The aim here is to find the biaxial strain in the (001) plane at which AlGaInP3 (Imm2) has a band gap of 2.203 eV, within 0.006 eV, using HSE06@PBE calculations in GPAW 26.7.0. The crystal structures were relaxed beforehand with PBEsol. No intermediate settings are available, as runs are limited to 0, +1, +2 and +3 %.

A first calculation at 0 % returns 2.219 eV. The first run used a setting at the end of the available range, and its result was too high. Only settings on one side therefore remain, and the next to try is +2 %, which gives 2.124 eV. Since 0 % and +2 % bracket the target, +1 % is tried next and gives 2.189 eV. The search ends without a match. Settings 0 % and +1 % are adjacent and bracket 2.203 eV, yet both results fall outside the tolerance. Of the two, +1 % comes closest with 2.189 eV, and linear interpolation places the target at roughly +0.5 %.